For MgHgF4 (Cmmm), the task is to locate the biaxial strain in the (100) plane that gives an in-plane stress of 2.299 GPa, with a tolerance of 0.200 GPa. The runs are done with CHGNet 0.3.0 in the chgnet package. The calculations can only be run at the following settings: -1.6, -0.8, +0.8 and +1.6 %.

We start at -1.6 % and obtain -2.715 GPa. As more stretching needs more tensile stress, and the present value is too low, the search moves towards +0.8 %. With this setting we obtain 1.211 GPa. A linear estimate based on the last two runs places the target at roughly +1.47 %. At +1.6 %, the closest setting we can use, the result is 2.164 GPa. This result is close enough to the target of 2.299 GPa, and the search stops after three runs.